This entry searches 9 crystals of three elements for a band gap of 1.2 eV within 0.1 eV, calculating one candidate at a time by RPBE in SIESTA 5.4.2. Before these calculations I relaxed the crystal structures with a different method, PBE.

Known beforehand is the mean atomic mass of each candidate. It is listed here.

| candidate | mean atomic mass (u) |
|---|---|
| ZrTiO4 (Cmmm) | 33.8 |
| NiPtGe2 (Pmc2_1) | 99.8 |
| Lu2Ni3Si5 (Ibam) | 66.6 |
| NbVO4 (P-42_1m) | 34.6 |
| Si2GeO6 (C2) | 25.0 |
| GaIn3O6 (R3) | 51.0 |
| K2ReCl6 (Fm-3m) | 53.0 |
| Ga5SbP4 (R3m) | 59.4 |
| Ca4ZnO5 (I4/m) | 30.6 |

Earlier results for crystals of three elements show that those with a higher mean atomic mass mostly have a smaller band gap, and I use this to guide the choice. Beginning with Lu2Ni3Si5, I get 0.0 eV. The result stays under the target, so the next candidate should have a lower mean atomic mass. For GaIn3O6, with 51.0 u, I get 1.2 eV. This crystal fits 1.2 eV, and it ends the search after two runs.